**Finding the strain along [100] under uniaxial stress that gives TaAlRu2 (P4/mmm) its desired uniaxial stress**

Calculations with PET-OMAD-S, performed in UPET, are used to locate the strain along [100] under uniaxial stress at which TaAlRu2 (P4/mmm) has a uniaxial stress of 4.464 GPa, within 0.500 GPa. Within this study, a crystal can be computed at -1.5, -0.75, +0.75 and +1.5 % only.

At +0.75 %, the starting point, the calculation returns 2.303 GPa.

It is well established that more stretching needs more tensile stress. As the current result was too low, the setting +1.5 % was the sensible next choice, and it returned 4.531 GPa. The value is acceptably close to 4.464 GPa, and no further runs are required.